Objective: a minimum direct gap of 3.178 eV ± 0.007 eV for Ta2O5 (Cmmm), reached by adjusting the shear strain between [001] and [100]. Method: r2SCAN, run in the unnamed code. Only 0, +1.8, +3.6 and +5.4 % are available as settings for the runs.

At 0 %, the first calculation yields 3.322 eV. Setting +1.8 % was chosen next. The first run, at the end of the available range, had given a value above the target, which leaves only settings on one side. The run with +1.8 % gives 3.286 eV.

The last step went the right way but not far enough. The next run, at +3.6 %, gives 3.234 eV. The last two runs, joined by a straight line, point to roughly +5.5 %. Run at +5.4 %: 3.175 eV. The search ends here, since the result is close enough to the target. Total: four runs.